**Finding the biaxial strain in the (100) plane that gives AlB3N4 (P-4m2) a desired band gap**

The question here is at which biaxial strain in the (100) plane the band gap of AlB3N4 (P-4m2) reaches 3.84 eV, within 0.01 eV. Calculations with r2SCAN in VASP 6.6.1 are used to answer it. These calculations start from structures previously relaxed with PBEsol. Calculations are available only at the following settings: -2.25, -1.5, -0.75 and 0 %.

The first run, at −1.5 %, gives 3.70 eV. This is too low, and from one run alone we cannot tell which way to go. A second run at −0.75 % gives 3.78 eV. A linear estimate from the last two points puts the target near −0.19 %, so we run at 0 %, the closest setting, and obtain 3.84 eV. That is close enough to the target of 3.84 eV, and the search stops.